On the pressure required for a given lattice parameter c in Ge5Te3Se2 (R-3m)

This page records a search for the pressure that brings the lattice parameter c of Ge5Te3Se2 (R-3m) to 50.0215 Å (tolerance 0.0300 Å), using TPSS as implemented in VASP. The setting may take the values 0, 0.5, 1, 1.5 and 2 GPa and no others.

At 0 GPa, the initial calculation yields 50.6119 Å.

The result up to this point is too high. Given that pressure usually shortens the lattice parameters, the setting 0.5 GPa is taken next, and it gives 50.4531 Å.

The last two runs, joined by a straight line, point to approximately 1.86 GPa. At 2 GPa, the closest available setting, the value is 50.0064 Å.

The result is within the tolerance, so no further runs are needed. The search required three runs in total.

The complete set of runs, in the order in which they were made, is given in the following table.

```
pressure (GPa)    c (Å)
0               50.6119
0.5             50.4531
2               50.0064
```